This section finds the pressure at which the density of HfNiSi (half-Heusler) comes to 9.636 g/cm³, within 0.020 g/cm³, using calculations with PBEsol in VASP 6.6.1. Calculations are available only at 0, 2, 4 and 8 GPa.

The first run, at 0 GPa, gives 9.413 g/cm³. The value found up to this point is too low. Pressure raises the density, so the search moves to 2 GPa, where the result is 9.523 g/cm³. Drawing a straight line through the last two results puts the target near 4.1 GPa. The run is made at 4 GPa, the nearest available setting, and gives 9.629 g/cm³. The target is reached within the tolerance, and the search finishes here.